Among 11 crystals of two elements, I looked for one with a Young's modulus of 60 GPa to within 6 GPa. The calculations were done with MACE-MPA-0 in MACE 0.3.16, one candidate at a time.

Here is the volume per atom of each candidate, as known from earlier calculations:

| candidate | structure | volume per atom (Å³) |
|---|---|---|
| ScS | rock salt | 17.615 |
| V7Cu | I4/mmm | 13.103 |
| PdTe2 | Pa-3 | 25.070 |
| Co3Ag | I4/mmm | 12.717 |
| Co7Si4 | P-6m2 | 11.437 |
| WB4 | Immm | 8.643 |
| TiP | rock salt | 14.968 |
| NbAl12 | Im-3 | 16.902 |
| NiPd | P4/nmm | 13.268 |
| TiAg3 | Cu3Au type | 17.904 |
| MnPd | CsCl type | 15.197 |

What helps here is that, for crystals of two elements, earlier results show a larger volume per atom mostly going with a lower Young's modulus. I picked candidates on that basis. The first candidate was TiP, with a Young's modulus of 213 GPa. The value is too high, so the next choice was TiAg3, whose volume per atom is larger at 17.904 Å³. It came out at 56 GPa. That matches the target of 60 GPa within the tolerance, so this is the crystal I was looking for. It took two runs to find it.